## Screening crystals of space group P6_3/mmc for a target formation energy

PBE calculations in VASP, one candidate at a time, are used to find which of 9 crystals of space group P6_3/mmc reaches a formation energy of −3.2461 eV/atom within 0.1000 eV/atom. The mean nearest-neighbour distance of each candidate is known from earlier calculations, as listed below.

```
candidate,mean nearest-neighbour distance (Å)
YAlO3,1.946
TaInS2,2.588
GaAuO2,2.047
RbScO2,2.352
Nb2InC,2.407
GaRu3,2.671
Ta3Al3C5,2.091
YRe2,2.826
MnGaPt,2.596
```

Among crystals of space group P6_3/mmc, a larger mean nearest-neighbour distance has mostly gone with a higher formation energy in earlier results, and this guides the search.

1. The first candidate, TaInS2, gives −0.8674 eV/atom.
2. Since the value lies above the target, we turn to YAlO3, whose mean nearest-neighbour distance is smaller at 1.946 Å. It gives −3.2622 eV/atom.

The search stops here: this is the crystal sought.